We look for the crystal among 14 crystals that contain iron whose maximum instantaneous d-shell moment is 1.8 μB, within 0.1 μB, and calculate the maximum instantaneous d-shell moment of one candidate at a time with PBEsol+DMFT in w2dynamics 1.1.5 on the bands of Quantum ESPRESSO 7.5. The crystal structures rest on a relaxation with r2SCAN, carried out before the present calculations. The DMFT results are for the paramagnetic state at 600 K.

Earlier calculations supply the maximum lasting d-shell moment for all candidates, and the table below lists them.

| candidate | structure | max. lasting moment of a d shell (μB) |
|---|---|---|
| SrFeO3 | cubic perovskite | 3.7 |
| ZrFe6Ge4 | R-3m | 1.6 |
| Ba2FePbO6 | Fm-3m | 3.7 |
| Fe2Sn3Pb | Fmm2 | 1.7 |
| Fe3As | Cu3Au type | 1.9 |
| SrLuFe2O5 | P4/mmm | 4.1 |
| Ga4FeIr3 | Im-3m | 0.2 |
| Fe2Co3Ge | P-3m1 | 2.6 |
| TiFeO3 | R-3 | 3.8 |
| FePb2 | I4/mcm | 2.4 |
| Ba2FeBiO6 | Fm-3m | 3.3 |
| Fe4SiGe3 | R3 | 0.7 |
| ZrFeCo | Imma | 1.1 |
| FeCu3Se2S2 | Cmm2 | 2.3 |

Among crystals that contain iron, a larger maximum lasting d-shell moment mostly goes with a larger maximum instantaneous d-shell moment, as earlier results show. The search uses this to pick candidates.

We begin with Fe3As and obtain 2.4 μB.

Since the value is too high, the search moves to ZrFeCo, whose maximum lasting d-shell moment is smaller at 1.1 μB. Its result is 2.1 μB.

From the last two results, a linear estimate places the target at a maximum lasting d-shell moment of about 0.3 μB. We choose Ga4FeIr3, whose maximum lasting d-shell moment of 0.2 μB is nearest, and obtain 1.7 μB.

This crystal fits the target of 1.8 μB, and the search concludes after three runs in total.